Our task is to find the biaxial strain in the (100) plane for which the volume per atom of Li2TaNbO6 (Amm2) comes to 14.06 Å³, allowing a deviation of 0.03 Å³. The calculations are done with PBEsol in VASP. The available settings are -1.5, -0.75, 0, +0.75 and +1.5 %. Any answer therefore has to be one of these values.

The first run, at 0 %, gives 13.92 Å³. The result so far is too low. Since stretching a crystal usually gives it more volume, the next setting should lie on the side that corrects this, so we ran +0.75 %, which gave 14.08 Å³. This meets the target within the tolerance, and the search stops here. All together, two runs were made. Interpolated between the runs we have, a value of exactly 14.06 Å³ lies at about +0.656 %.